# Screening crystals that contain magnesium for a target minimum direct gap

Among 13 crystals that contain magnesium, one with a minimum direct gap of 5.515 eV (within 0.200 eV) is sought. Candidates are calculated one after the other with PBE in Quantum ESPRESSO.

Values of volume per atom known from earlier calculations are listed below for each candidate:

| candidate | structure | volume per atom (Å³) |
|---|---|---|
| Cs2Mg3SeN2 | P6/mmm | 33.4 |
| MgSiO3 | Pnma | 8.4 |
| MgZnCl4 | Cmmm | 22.2 |
| MgNb2SnO8 | Amm2 | 14.2 |
| NaMgBO3 | C2/c | 10.3 |
| MgZn3CdTe5 | R3m | 31.8 |
| SrMg2FeH8 | P-3m1 | 9.6 |
| MgSiO3 | R-3 | 9.1 |
| K2MgF4 | I4/mmm | 15.5 |
| MgZnS2 | R3m | 21.6 |
| MgZrO3 | cubic perovskite | 13.8 |
| Mg2ZnCdO4 | R3m | 10.7 |
| MgCd2SnO4 | Amm2 | 15.6 |

The choice was guided by a trend seen in earlier results for crystals that contain magnesium: a larger volume per atom mostly comes with a smaller minimum direct gap.

For MgZn3CdTe5, taken as the first candidate, 0.836 eV is obtained. This is too low, so a crystal with a smaller volume per atom is taken next: MgZrO3, with a volume per atom of 13.8 Å³. It gives 1.062 eV. Too low a value is obtained, so the search moves to a smaller volume per atom. MgSiO3 (Pnma), at 8.4 Å³, gives 5.596 eV. The result lies within tolerance, so this is the crystal being searched for.